For LiTaO3 (R3c), we searched for the biaxial strain in the (10-10) plane yielding a volume per atom of 10.8 Å³ within 0.1 Å³, with each run calculated at the r2SCAN level in the unnamed code. Runs can be carried out only at -1.6, -0.8, 0, +0.8 and +1.6 %, with no intermediate settings.

The search starts at 0 % with a result of 10.5 Å³. So far the value is too low. It is known that stretching a crystal usually gives it more volume, and the search therefore continues with +1.6 %, for which we obtain 10.8 Å³. This value is within the tolerance, so the search ends after two runs.